## Finding a crystal with a chosen elastic constant C11 among crystals of space group I4mm

The elastic constant C11 of 14 crystals of space group I4mm is to be calculated with MACE-MPA-0 in MACE, one candidate at a time, until one meets 306.90 GPa within 10.00 GPa.

Earlier calculations provide the volume per atom for every candidate, as summarised below.

```json
[
  {"candidate": "Hf2TiC2N", "volume per atom (Å³)": 11.544},
  {"candidate": "NiCuRu", "volume per atom (Å³)": 12.274},
  {"candidate": "LaSmCuO4", "volume per atom (Å³)": 13.989},
  {"candidate": "TaMo3Si4Ge4", "volume per atom (Å³)": 14.584},
  {"candidate": "BaSrRhO4", "volume per atom (Å³)": 15.122},
  {"candidate": "AlCoAg", "volume per atom (Å³)": 14.052},
  {"candidate": "ScGaInAs3", "volume per atom (Å³)": 22.616},
  {"candidate": "Zn2FeRu3Si2", "volume per atom (Å³)": 12.979},
  {"candidate": "CoNiMoSi6", "volume per atom (Å³)": 13.843},
  {"candidate": "Al2NiPtRu", "volume per atom (Å³)": 13.702},
  {"candidate": "YZnPt", "volume per atom (Å³)": 19.777},
  {"candidate": "YBiTeO2", "volume per atom (Å³)": 20.222},
  {"candidate": "Ca4SbAs", "volume per atom (Å³)": 29.916},
  {"candidate": "VW4Si9Ge", "volume per atom (Å³)": 13.585}
]
```

Previous results for crystals of space group I4mm suggest that their elastic constant C11 mostly falls as the volume per atom rises, being lower where the volume per atom is larger. This relation guided which candidates were tried.

The first calculation, for CoNiMoSi6, yields 189.47 GPa. The result is below the target, so Hf2TiC2N, with a smaller volume per atom of 11.544 Å³, is calculated next and gives 526.58 GPa. A straight line through the last two results puts the target at a volume per atom of about 13.042 Å³. Of the remaining candidates, Zn2FeRu3Si2 comes closest (12.979 Å³), and it gives 288.46 GPa. From the last two results, a linear estimate suggests a volume per atom of about 12.868 Å³. Among the remaining crystals, NiCuRu (12.274 Å³) lies nearest and gives 291.56 GPa. The guiding rule, applied to the results gathered so far, narrows the volume per atom of the wanted crystal to the range from 11.544 Å³ to 12.274 Å³. None of the candidates left to try falls within it, so the screening stops short of its aim, the nearest value being the 291.56 GPa found for NiCuRu.